Finding the pressure that gives LiZnN (half-Heusler) a target lattice thermal conductivity at 300 K

At what pressure does the lattice thermal conductivity at 300 K of LiZnN (half-Heusler) reach 18.6 W/(m K), within 0.9 W/(m K)? We answer this with PET-MAD-S 1.6 calculations in UPET 0.3.1. Calculations can only be run at the following settings: 0, 5, 10 and 15 GPa.

The run at 0 GPa comes out at 16.0 W/(m K).

Starting from an extreme setting gave a value below the target. That leaves only the settings on one side, and 5 GPa comes next, at 20.4 W/(m K). No setting meets the tolerance. The target of 18.6 W/(m K) lies between the results for the neighbouring settings 0 GPa and 5 GPa, but neither is close enough. The closer is 5 GPa, at 20.4 W/(m K). A straight line between the two results reaches the target at about 3.0 GPa.